**Selecting a crystal from the crystals of space group P4/mmm by its formation energy**

To find a crystal among 11 crystals of space group P4/mmm with a formation energy of -2.0206 eV/atom (within 0.0800 eV/atom), candidates were calculated one after another at the RPA@r2SCAN level using VASP 6.6.1. The geometries were taken from earlier relaxations performed with r2SCAN. Each candidate's mean atomic mass, known in advance, is listed below.

| candidate | mean atomic mass (u) |
|---|---|
| TiAl2Ni | 40.13 |
| CdPbS2 | 95.93 |
| CaHgF4 | 52.78 |
| Al2Ru | 51.68 |
| Nb3Co2Cu | 76.69 |
| TaAu | 188.96 |
| In2AsP | 83.88 |
| CaNiO2 | 32.69 |
| Al4GaCo5 | 47.23 |
| CdCoO2 | 50.84 |
| TaCo2Cu | 90.59 |

Earlier results for crystals of space group P4/mmm show that those with a higher mean atomic mass mostly have a higher formation energy. This guides the choice among the candidates.

Calculated first, TiAl2Ni has a formation energy of -0.5194 eV/atom.

With the result above the target, we turned to CaNiO2, whose mean atomic mass of 32.69 u is lower, and found -2.0301 eV/atom.

This crystal is therefore the one that was looked for, and the search ends after two runs.